## Matching a wanted band gap within crystals of space group R3m

Which of 13 crystals of space group R3m has a band gap of 1.0 eV, within 0.1 eV? The band gap is computed one candidate at a time with r2SCAN+rVV10 in VASP 6.6.1. Previous calculations provide the formation energy for each candidate, listed below.

| candidate | formation energy (eV/atom) |
|---|---|
| Si2GeN4 | −0.87 |
| GeTe | −0.05 |
| SiSn2Pb | 0.24 |
| ScInN2 | −1.04 |
| WSe2 | −0.60 |
| GeSb2Te2Se2 | −0.15 |
| CdSnS2 | −0.45 |
| TiWC | −0.42 |
| Si4Ge2PbC3 | 0.12 |
| BiSbS3 | −0.39 |
| AsPTe2Se | 0.05 |
| GeSnTeS | −0.24 |
| Sb2TeSe2 | −0.24 |

The choice uses a trend from earlier results for crystals of space group R3m: where the formation energy is higher, the band gap is mostly smaller. First up: AsPTe2Se, giving 0.5 eV. Fell short. Next, GeSnTeS, whose formation energy is lower at −0.24 eV/atom, gives 0.5 eV. As the value fell short of the target, CdSnS2, whose formation energy is lower at −0.45 eV/atom, was calculated next and gave 0.7 eV. A linear estimate from the last two points gives a formation energy of about −0.77 eV/atom. Si2GeN4 (−0.87 eV/atom) is nearest and gives 3.1 eV. Above the target. A higher formation energy is tried with WSe2 (−0.60 eV/atom), which gives 1.2 eV. Short answer: no hit. If the results so far and the search rule hold, the wanted crystal should have its formation energy between −0.60 eV/atom and −0.45 eV/atom, and the untried candidates all lie outside that range. Closest result: WSe2 with 1.2 eV.